Question: which of 12 crystals that contain nitrogen has a band gap of 3.08 eV, within 0.06 eV? We calculate the band gap one candidate at a time, using PW91 in SIESTA. The geometries come from an earlier relaxation with PBEsol.

The mean atomic mass is already known for every candidate. It is listed below.

| candidate | mean atomic mass (u) |
|---|---|
| RbAlCuN2 (P-4m2) | 40.8 |
| YScAlN3 (I4mm) | 33.8 |
| YSc2InN4 (Cccm) | 43.7 |
| Al3InN4 (C2/m) | 31.5 |
| YScAlN3 (C2/m) | 33.8 |
| Lu3InN4 (C2/m) | 87.0 |
| Sc4AlBN6 (P3m1) | 25.1 |
| ScAlInN3 (I4mm) | 38.1 |
| CrMoN2 (P6_3/mmc) | 44.0 |
| ZrV2CN2 (P3m1) | 38.9 |
| HfTi2Nb3N6 (C2/m) | 53.1 |
| Sc3InN4 (C2/c) | 38.2 |

For crystals that contain nitrogen, earlier results link mean atomic mass and band gap. As the mean atomic mass rises, the band gap usually falls. The choice follows that link. The first candidate is Lu3InN4. Its band gap comes out as 0.77 eV. Since the value is too low, we look for a lower mean atomic mass. CrMoN2 has 44.0 u. It gives 0.00 eV. The result for CrMoN2 does not follow the trend. The mean atomic mass is not the only thing that counts. Since the value is too low, we look for a lower mean atomic mass. Al3InN4 has 31.5 u. It gives 3.07 eV. This crystal matches the target within the tolerance. The search is done.